Bulk modulus among crystals that contain phosphorus

We seek, among 12 crystals that contain phosphorus, a crystal whose bulk modulus is 79.0 GPa to within 4.0 GPa. Each candidate is calculated in turn using PBEsol in the unnamed plane-wave code. Values of volume per atom for the candidates, known from earlier calculations, are given in the table.

```
candidate	structure	volume per atom (Å³)
GaAlP2	P-4m2	20.3
W2P3N	Cm	14.3
Al3In3SbAs3P2	P31m	25.4
GaBP2	P-4m2	15.5
AlGaPN	R3m	15.2
Al5InPN5	P3m1	12.5
Al2AsP	Pmn2_1	21.6
Li6AsPO8	Pm	10.0
Ga5SbAsP3	R3m	22.2
Y3Sc2InP6	P3m1	20.4
Ga4Cu2P2Se3S	C2	20.5
Cd2AsP3	C2	22.3
```

In earlier results for crystals that contain phosphorus, crystals with a larger volume per atom mostly have a lower bulk modulus. This rule, which applies to crystals that contain phosphorus, directs the search.

A first calculation, for GaBP2, yields a bulk modulus of 117.4 GPa. This result is too high. A crystal with a larger volume per atom is tried next. That is GaAlP2, with a volume per atom of 20.3 Å³. It gives 86.0 GPa. A straight line through the last two results puts the target at a volume per atom of about 21.4 Å³. Of the remaining candidates, Al2AsP comes nearest (21.6 Å³). It gives 79.3 GPa. The search therefore ends with this crystal.